Finding the pressure that gives BAsO4 (I-4) a chosen density

The question here is at which pressure the density of BAsO4 (I-4) reaches 3.90 g/cm³, within 0.03 g/cm³. I answered it with PBEsol calculations in GPAW. Runs are possible only at the following settings: 0, 2.5, 5 and 10 GPa.

The first calculation is at 0 GPa. The result is 3.59 g/cm³.
So far the result is too low. Since pressure raises the density, the next setting should be 5 GPa. The run with 5 GPa gives 3.91 g/cm³.
The target of 3.90 g/cm³ is met within the tolerance. The search took two runs.